## Selecting from crystals of space group R3c that contain oxygen by shear modulus

Using MACE with MACE-MPA-0, we calculate the shear modulus of one candidate at a time until one of the 12 crystals of space group R3c that contain oxygen comes within 1.0 GPa of 69.4 GPa. For each candidate, the mean nearest-neighbour distance is known from previous calculations. We list these values first.

```
candidate  mean nearest-neighbour distance (Å)
VInO3                                   2.0545
YGaO3                                   2.0253
TiAlO3                                  1.9026
GdGaO3                                  2.0331
AlInO3                                  1.9475
MgRuO3                                  2.0048
YInO3                                   2.1818
LiBiO3                                  2.0258
ScGaO3                                  1.9761
MgTiO3                                  1.9003
LuYO3                                   2.2005
Ag3AsO3                                 2.0124
```

Among crystals of space group R3c that contain oxygen, a larger mean nearest-neighbour distance has mostly gone with a lower shear modulus in earlier results. This tells us where to look first. The first candidate is TiAlO3, and its shear modulus comes out as 81.2 GPa. That is too high, so we turn to a crystal with a larger mean nearest-neighbour distance: AlInO3, with 1.9475 Å. It gives 91.3 GPa. This is a reminder that mean nearest-neighbour distance is only a guide. The result for AlInO3 went the wrong way, and the search goes on. Since we are above the target, we move to a larger mean nearest-neighbour distance. The candidate is VInO3 (2.0545 Å), and it gives 61.6 GPa. A linear estimate from the last two results points to a mean nearest-neighbour distance near 2.0264 Å. The closest remaining candidate is LiBiO3 (2.0258 Å), which gives 50.3 GPa. The result for LiBiO3 moved away from the target, against the rule of thumb. So mean nearest-neighbour distance is not all that counts, and we carry on with the search. Since we are below the target, we move to a smaller mean nearest-neighbour distance. The candidate is MgRuO3 (2.0048 Å), and it gives 69.4 GPa. This result agrees with 69.4 GPa within the tolerance, and the search ends with this crystal after five runs.